**Search over strain along [001] under uniaxial stress for a target volume per atom of BaSrTi2O6 (P4/mmm)**

The strain along [001] under uniaxial stress giving a volume per atom of 12.598 Å³ ± 0.009 Å³ for BaSrTi2O6 (P4/mmm) is sought. Runs are made with PBE in VASP. Runs are possible only at the following settings: -1.5, -0.75, 0, +0.75 and +1.5 %.

A first run at 0 % gives 12.624 Å³. Result so far: too high. It is known that stretching a crystal usually gives it more volume. Accordingly, −1.5 % was run next and gave 12.531 Å³. The linear estimate is about −0.42 %. Nearest setting: −0.75 %. Result: 12.577 Å³. The results for the neighbouring settings −0.75 % and 0 % enclose the target of 12.598 Å³, but neither lies within the tolerance, so no suitable setting was found. The nearer of the two is −0.75 %, which gave 12.577 Å³. Interpolating linearly, the target is reached at about −0.41 %.